Search among crystals of space group Imm2 for a target volume per atom

Which of 11 crystals of space group Imm2 has a volume per atom of 26.46 Å³ within 0.70 Å³? Candidates are calculated one after the other with CHGNet 0.3.0 in the chgnet package.

The mean atomic mass of each candidate is already known and is listed below.

```
candidate    mean atomic mass (u)
Ti3MoCN                      44.3
Al2BAsP2                     33.6
Nb3CrN4                      48.3
Zn5Te2Se2S                   77.2
GaIn4As5                     90.4
AlGa2As3                     65.2
Sc2GeTe2Se2                  82.2
SrZrAl2O6                    32.9
ZnHg2Te3                    141.6
AlGa2SbAs2                   73.0
BaSrPdO3                     63.2
```

In earlier results for crystals of space group Imm2, mean atomic mass and volume per atom mostly increase together. Candidates are chosen accordingly.

1. Starting with Al2BAsP2, the result is 18.38 Å³.
2. Below target. Next is AlGa2As3, with a higher mean atomic mass (65.2 u). Result: 23.69 Å³.
3. From a straight line through the two most recent results, the target lies at a mean atomic mass of about 81.7 u. The next run is therefore Sc2GeTe2Se2 (mean atomic mass 82.2 u), giving 26.85 Å³.

This is the required crystal. The search is complete after three runs.